Selecting one of the crystals of space group P2_1 that contain selenium by minimum optical phonon frequency

Using UPET 0.3.1 with PET-OMat-S, the minimum optical phonon frequency is calculated for candidates from 9 crystals of space group P2_1 that contain selenium, one at a time, until one reaches 102.9 cm⁻¹ within 3.0 cm⁻¹.

Earlier calculations give the following values of bulk modulus for the candidates.

```
candidate	bulk modulus (GPa)
CsBiP2Se6	10.3
Co2SbAsSe2	117.3
Co2GeSeS2	127.8
Na5AlSe2S2	21.6
NaBiP2Se6	16.6
LiAgSe	34.5
RbBiP2Se6	12.5
Na5YSe2S2	21.6
WSeO6	69.3
```

Among crystals of space group P2_1 that contain selenium, a higher bulk modulus has mostly gone with a higher minimum optical phonon frequency in earlier results. This trend is used to choose which candidate to try.

1. Co2GeSeS2 is taken first, and its minimum optical phonon frequency is 132.8 cm⁻¹.
2. Since the result is above the target, WSeO6 is chosen next for its lower bulk modulus of 69.3 GPa. Its result is 60.4 cm⁻¹.
3. A straight line through the two most recent results gives an estimated bulk modulus of 103.6 GPa for the target. Co2SbAsSe2, whose bulk modulus of 117.3 GPa is the nearest available, gives 103.8 cm⁻¹.

That matches the target of 102.9 cm⁻¹ to within tolerance, so this crystal is the one sought, found after three runs.